# Locating the biaxial strain in the (001) plane at which ZrHf3O8 (P-42m) attains a prescribed band gap

For ZrHf3O8 (P-42m), the aim is to find the biaxial strain in the (001) plane at which the band gap comes to 4.024 eV within 0.020 eV. Calculations with PBE, carried out in Quantum ESPRESSO, settle the matter. Only the settings 0, +0.8, +1.6 and +2.4 % are open to calculation, which means that the value in question has to be located within this fixed set.

The first run, at 0 %, gives 4.498 eV.

The search began at an end of the available settings, where the result proved too high. With every remaining option on the opposite side, the natural next step was +0.8 %, and it produced 4.348 eV.

A straight line through the last two runs reaches the target at about +2.53 %. The nearest available setting is +2.4 %, which gives 4.031 eV.

With 4.031 eV at +2.4 %, the target of 4.024 eV is met, and the search ends after three runs.